Which pressure gives MnTe (NiAs type) a volume per atom of 21.1 Å³, within 0.1 Å³, is determined here by calculations with PBEsol in GPAW. Runs could be performed at 0, 2, 4 and 6 GPa and at no other settings.

Starting at 2 GPa, the value obtained is 20.0 Å³.

The value so far was too low. Since pressure lowers the volume per atom, the next run moved to 0 GPa, which gave 21.1 Å³.

Since this is within the tolerance of the target value, the search was complete after two runs.